Search for the strain along [0001] under uniaxial stress that sets the minimum direct gap of Al2InAs3 (P3m1)

The aim is to find the strain along [0001] under uniaxial stress at which Al2InAs3 (P3m1) has a minimum direct gap of 0.729 eV, within 0.010 eV. The minimum direct gap is calculated with PBEsol in VASP. The available settings are limited to 0, +0.8, +1.6 and +2.4 %.

A first calculation at 0 % gives 0.790 eV. With the extreme setting already giving too high a value, only settings in one direction are left to test. Next is +0.8 %, with a result of 0.725 eV. The target value 0.729 eV is reached within the tolerance, which ends the search.